## Finding the shear strain between [1-100] and [11-20] at which BeCd3SeS3 (R3m) reaches a target band gap

Which shear strain between [1-100] and [11-20] gives BeCd3SeS3 (R3m) a band gap of 1.414 eV, within 0.005 eV? Runs with PBEsol in GPAW are carried out until this is settled. Each run must use one of the following settings: 0, +1.5, +3 and +4.5 %.

The first run, at 0 %, gives 1.476 eV. An initial value above the target, obtained at the limit of the range, left settings on only one side to try. Next was +1.5 %: 1.449 eV.

A linear estimate from the last two runs places the target near +3.4 %. We therefore run at +3 %, the closest setting available, and obtain 1.417 eV. With this value the target of 1.414 eV is met within the tolerance, and the search is finished.

The table below lists all runs described above, in the order in which they were carried out.

| strain (%) | band gap (eV) |
|---|---|
| 0 | 1.476 |
| 1.5 | 1.449 |
| 3 | 1.417 |